Setting the pressure to get the target mean nearest-neighbour distance for AlCuPtRh (F-43m)

My goal was a mean nearest-neighbour distance of 2.605 Å for AlCuPtRh (F-43m), within 0.002 Å, by adjusting the pressure. I did the calculations in GPAW 26.7.0 at the PBEsol level. Of all the settings, only 0, 3, 6 and 9 GPa are open to me for runs.

I started at 0 GPa and got 2.616 Å. The value so far was too high. Since pressure usually brings the atoms closer together, I knew which side to go to, and the next run at 6 GPa gave 2.592 Å. From a linear estimate based on the last two results, the target should lie near 2.8 GPa. I ran the closest available setting, 3 GPa, and got 2.604 Å. Close enough to the target, so I stopped here.